Required pressure for a target static permittivity in Ba2HfTiO6 (Fm-3m)

This memo tracks a search on Ba2HfTiO6 (Fm-3m). The pressure is varied until the static permittivity is 45.4 within 3.0. All runs use PBE in VASP 6.6.1. We can run at 0, 3, 6 and 12 GPa and at no other setting.

Run 1 at 0 GPa gives 116.5.

Too high on the first run, which used an end setting. The remaining settings all lie on one side. Next: 3 GPa. Result: 78.3.

A straight line through the last two runs reaches the target at about 5.6 GPa. The nearest available setting is 6 GPa. It gives 61.8.

The change helped but fell short. A run further out, at 12 GPa, gives 47.0.

The target was 45.4. This result is within the tolerance, so the search stops.